Which biaxial strain in the (110) plane gives B2PN (I-42d) a phonon-limited electron mobility at 300 K normal to the strained plane of 942.7 cm²/(V s), to within 30.0 cm²/(V s)? Runs with PBEsol in Quantum ESPRESSO settle the question. Mobilities combine HSE06 bands (VASP) with GGA electron–phonon couplings (Quantum ESPRESSO). Only the settings 0, +0.5, +1 and +1.5 % are available for runs.

The search begins at 0 %, which gives 1012.6 cm²/(V s). The first value is too high, and the setting behind it already lies at the edge of the range. The remaining candidates all lie on one side, and +0.5 % comes next. It yields 846.2 cm²/(V s). The target of 942.7 cm²/(V s) lies between the results for 0 % and +0.5 %, which are neighbours among the available settings. Neither result falls within the tolerance, so the search ends without a match. The closest is 0 % with 1012.6 cm²/(V s), and linear interpolation puts the target at about +0.21 %.